At which share of Ga replaced by Al does the Debye temperature of HfZn3Ga3 (R-3m) come to 379.9 K within 3.0 K? This was determined from a series of PBEsol calculations performed with the unnamed code. Runs are available at 0, 33.3, 66.7 and 100 % and at no other settings.

The first run, at 66.7 %, gives 357.1 K.

The value falls short of the target. To establish the direction of change, we ran a second calculation at 0 %, which yields 322.7 K.

This moves away from the target. Going in the opposite direction to 100 % yields 378.0 K.

With the target of 379.9 K now matched within the tolerance, the search ends after three runs.